Dependence of the density of Bi2Te3 (R-3m) on strain along [0001] under uniaxial stress

Aim: to find the strain along [0001] under uniaxial stress at which the density of Bi2Te3 (R-3m) reaches 7.54 g/cm³, within 0.01 g/cm³. Method: PET-MAD-S 1.6+D3(BJ) calculations in UPET 0.3.1. Calculations can be carried out at the following settings only: 0, +0.8, +1.6 and +2.4 %.

At 0 % the first result is 7.60 g/cm³. At this stage the result is too high, and stretching a crystal usually lowers its density. Setting +0.8 % is therefore run next. It gives 7.57 g/cm³.

Estimate (straight line through the last two runs): about +1.60 %. Next run at +1.6 %, nearest available. Result: 7.54 g/cm³. With this result inside the tolerance, the search is concluded.